Which of the crystals of three elements has the wanted minimum direct gap

Here is a search problem. Which of these 12 crystals of three elements has a minimum direct gap of 3.17 eV to within 0.09 eV? We answer it with SIESTA 5.4.2 at the PW91 level, one candidate after another. The table below lists the formation energy of each candidate, known from earlier calculations.

```
candidate        formation energy (eV/atom)
KBaI3 (P4/mbm)                       -1.900
ZrTiO4 (I4_1/a)                      -3.447
YAlN2 (R-3m)                         -1.506
MgCd2S3 (P3m1)                       -1.033
MgCdTe2 (R3m)                        -0.653
BaTiO3 (Amm2)                        -3.313
Mg5Zn3S8 (R3m)                       -1.207
Mg5Zn3O8 (R3m)                       -2.376
Na4AgCl5 (Immm)                      -1.803
BaNaP (P-62m)                        -0.925
Mg3CdS4 (Amm2)                       -1.256
TiC2O6 (C222)                        -1.522
```

To choose the next candidate, we use a trend from earlier results for crystals of three elements: where the formation energy is higher, the minimum direct gap is mostly smaller.

The first candidate is MgCdTe2. Its minimum direct gap comes out as 1.29 eV. Being below the target, the result points to a lower formation energy. For Mg5Zn3O8 (formation energy -2.376 eV/atom), the calculation gave 2.00 eV. Since the result is too low, ZrTiO4 comes next. Its formation energy of -3.447 eV/atom is lower. The calculation gives 3.21 eV. That matches the target of 3.17 eV, so the search ends with this crystal.